This section searches 11 crystals of three elements for an elastic constant C13 of 91.47 GPa, with a tolerance of 4.00 GPa. The calculations use MACE-MPA-0 in MACE and proceed candidate by candidate. The table below lists the volume per atom of each candidate, as known from earlier calculations.

| candidate | structure | volume per atom (Å³) |
|---|---|---|
| SrSi2Pb2 | P-3m1 | 28.738 |
| In2AuSn | P-6m2 | 25.136 |
| MgCu4O5 | I-4 | 11.790 |
| Sr3SiSe | P3m1 | 35.335 |
| MnIrGe2 | P6/mmm | 16.269 |
| ScNbC2 | R-3m | 11.967 |
| Sc3InO6 | R3 | 12.311 |
| In5SbP4 | I-4 | 28.165 |
| Cd2AsBr | P3m1 | 28.116 |
| Co3PdPt2 | P3m1 | 13.678 |
| CoCu3Sb2 | P4mm | 15.561 |

Among crystals of three elements, a larger volume per atom has in earlier results mostly gone together with a lower elastic constant C13. The search draws on this tendency.

A first calculation for In5SbP4 gives an elastic constant C13 of 51.08 GPa. Since the value is too low, the next candidate should have a smaller volume per atom. For MnIrGe2 (16.269 Å³), the result is 69.05 GPa. The value lies below the target. A smaller volume per atom is called for, and ScNbC2, at 11.967 Å³, gives 132.56 GPa. The straight line through the previous two results points to a volume per atom of about 14.750 Å³. The nearest candidate left is CoCu3Sb2, whose volume per atom is 15.561 Å³. The result is 90.97 GPa. The tolerance is satisfied. The search ends with this crystal.